The question is which of 12 crystals of space group I-42d has a minimum direct gap of 6.476 eV, within 0.300 eV. The minimum direct gap is calculated for one candidate at a time with GLLB-SC in GPAW. Before these calculations, the structures had been relaxed with a different method, PBEsol. For each candidate, the known mean atomic mass is given in the following table.

```
candidate  mean atomic mass (u)
CO2                          15
LiInTe2                      94
MgSiN2                       20
SiSe2                        62
MgSnN2                       43
SiTe2                        94
AgGaS2                       60
AlCuS2                       39
SiO2                         20
LiGaTe2                      83
LiPN2                        16
SiS2                         31
```

Earlier results show that, for crystals of space group I-42d, those with a higher mean atomic mass mostly have a smaller minimum direct gap. The choice of candidates follows this. The first candidate, MgSnN2, gives 2.443 eV. That is too low, so the next candidate should have a lower mean atomic mass: CO2, with 15 u. It gives 12.088 eV. The linear estimate from the last two results is a mean atomic mass of roughly 31 u. SiS2, with 31 u, is the closest of those left, and its result is 5.136 eV. Since the result is too low, I moved to a crystal with a lower mean atomic mass, namely MgSiN2 (20 u), which gives 6.625 eV. With this result the crystal counts as a match for 6.476 eV, and no further candidates need to be checked.